### Finding the strain along [001] under uniaxial stress that gives Ga2InN3 (I-4m2) a chosen band gap

This search looks for the strain along [001] under uniaxial stress that gives Ga2InN3 (I-4m2) a band gap of 0.70 eV ± 0.01 eV. The runs are made with LDA in FLEUR. All calculations start from structures relaxed with PBEsol. The available settings are limited to -2, -1, 0, +1 and +2 %.

The first run is at -1 % and gives 0.73 eV. The value is above the target. With one point the direction is unknown. A second run at +1 % gives 0.67 eV. By a straight line through the last two results, the target lies at about 0.0 %. The nearest setting available is 0 %. There the result is 0.70 eV. The result is close enough to the target. No further runs are needed.

The following table gives all runs in sequence.

| strain (%) | band gap (eV) |
|---|---|
| -1 | 0.73 |
| 1 | 0.67 |
| 0 | 0.70 |